This section looks for the biaxial strain in the (0001) plane at which the density of states near the Fermi level of Si3Ge5C2 (R3m) is 0.17 states/eV per atom, within 0.01 states/eV per atom. All runs use GFN1-xTB in tblite. Before these calculations, all structures were relaxed with PBEsol. Calculations can be carried out only at the following settings: -3, -1.5, 0, +1.5 and +3 %.

A first run at 0 % yields 0.13 states/eV per atom. This is too low, and one run does not show which way to go, so a second run is made at +1.5 %. It gives 0.11 states/eV per atom.

Next, a linear estimate through the last two runs gives about -3.0 %, so the run is made at -3 %, the nearest available. It gives 0.21 states/eV per atom. The last two runs, joined by a straight line, put the target near -1.2 %. -1.5 % is the closest available setting and gives 0.17 states/eV per atom. The search is complete, since this value is within the tolerance.